Among 11 crystals of three elements, one with a minimum direct gap of 4.8 eV to within 0.2 eV was sought. Candidates were calculated one at a time with r2SCAN+rVV10 in VASP 6.6.1. The geometries used here come from an earlier relaxation with r2SCAN. Already available for all candidates is the mean atomic mass, as listed here.

```json
[
  {"candidate": "Ba5SeS4", "structure": "C2/m", "mean atomic mass (u)": 89},
  {"candidate": "Al2GaN3", "structure": "P-3m1", "mean atomic mass (u)": 28},
  {"candidate": "WSnO4", "structure": "P2_13", "mean atomic mass (u)": 61},
  {"candidate": "K3SbO4", "structure": "P-43n", "mean atomic mass (u)": 38},
  {"candidate": "Al2InN3", "structure": "Cmc2_1", "mean atomic mass (u)": 35},
  {"candidate": "MgCN2", "structure": "R-3m", "mean atomic mass (u)": 16},
  {"candidate": "ZnCdO2", "structure": "Cm", "mean atomic mass (u)": 52},
  {"candidate": "LaVO4", "structure": "I4_1/amd", "mean atomic mass (u)": 42},
  {"candidate": "CsTaS3", "structure": "P6_3mc", "mean atomic mass (u)": 82},
  {"candidate": "In5As3P2", "structure": "Imm2", "mean atomic mass (u)": 86},
  {"candidate": "Si3SnO8", "structure": "P3m1", "mean atomic mass (u)": 28}
]
```

Among crystals of three elements, a higher mean atomic mass has mostly gone with a smaller minimum direct gap in earlier results, and the choice of candidates follows this trend.

The first candidate is Ba5SeS4, with a calculated minimum direct gap of 2.6 eV.

Since the value falls short, a candidate with a lower mean atomic mass comes next. That is WSnO4 (61 u), which gives 3.8 eV.

A straight line through the last two results puts the target at a mean atomic mass of about 38 u. Of the remaining candidates, K3SbO4 comes nearest (38 u) and gives 3.3 eV.

Contrary to the rule of thumb, the value for K3SbO4 lies further from the target, which indicates that the mean atomic mass alone does not decide the outcome. Since the value is below the target, the next choice is Al2GaN3, whose mean atomic mass is lower at 28 u. The result is 4.8 eV.

Hence this crystal is the one being looked for, and no further candidates need to be examined.